Finding the biaxial strain in the (001) plane that gives C (diamond) a chosen mean nearest-neighbour distance

We want the mean nearest-neighbour distance of C (diamond) to come to 1.5422 Å, within 0.0008 Å, and ask which biaxial strain in the (001) plane achieves this. The answer comes from SCC-DFTB calculations in DFTB+ 25.1. The choice is restricted to -0.5, 0, +0.5 and +1 %, since these are the only settings at which a run can be made.

We begin at 0 % and obtain 1.5405 Å. So far the value is too low. Physics gives a clear hint here: stretching a crystal usually moves its atoms apart. Following that hint, we move to +1 % and obtain 1.5490 Å.

Since 0 % and +1 % bracket the target, the next run is at +0.5 %, between the two. The result is 1.5447 Å. Here the search cannot succeed. The target of 1.5422 Å falls between the results for the adjacent settings 0 % and +0.5 %, and neither is within the tolerance. The nearer result belongs to 0 % and is 1.5405 Å. A straight-line estimate puts the target at about +0.20 %.